## Adjusting biaxial strain in the (001) plane to set the minimum direct gap of CsPbF3 (cubic perovskite)

The aim is to find the biaxial strain in the (001) plane at which the minimum direct gap of CsPbF3 (cubic perovskite) equals 3.376 eV to within 0.009 eV. Calculations were performed with rSCAN in VASP. The calculations used crystal structures that had been relaxed with PBE. Calculations are available only at -1.5, -0.75, 0, +0.75 and +1.5 %.

The initial calculation at 0 % yields 3.353 eV.

As the value is below the target and its dependence on the setting is not yet known, a further run was made at +0.75 %, yielding 3.379 eV.

This value lies within the tolerance of the target, and the search stops here.

Exactly 3.376 eV is expected at about +0.663 %, as interpolated between the runs.